The aim was to find the pressure at which the lattice parameter a of MgCdSeS (P3m1) reached 4.137 Å, within 0.006 Å. Calculations with AM05 in SIESTA were used to answer this. The set of settings at which runs could be made was restricted to 0, 1.5, 3 and 6 GPa.

At 0 GPa, the first run gave 4.207 Å.

The run left the value too high. As pressure usually shortens the lattice parameters, the setting was moved to 3 GPa, and the result was 4.140 Å.

The result lay close enough to the target of 4.137 Å, so the search stopped here.